### In search of the right biaxial strain in its plane: the film height of WMoTe2S2 (single layer)

At which biaxial strain in its plane does the film height of WMoTe2S2 (single layer) come to 3.806 Å, within 0.007 Å? I tried to answer this with PET-OMat-S calculations in UPET 0.3.1. Only the following settings could be computed: 0, +1, +2 and +4 %.

I started at 0 % and got 3.875 Å. At the edge of the available range, the first setting gives a value above the target. The search is thus restricted to one side. Setting +1 % is tried next and yields 3.841 Å. Drawing a straight line through the last two results, I expect the target near +2.0 %. I ran the closest available setting, +2 %, and got 3.807 Å. At +2 %, the result of 3.807 Å is close enough to 3.806 Å. It took three runs.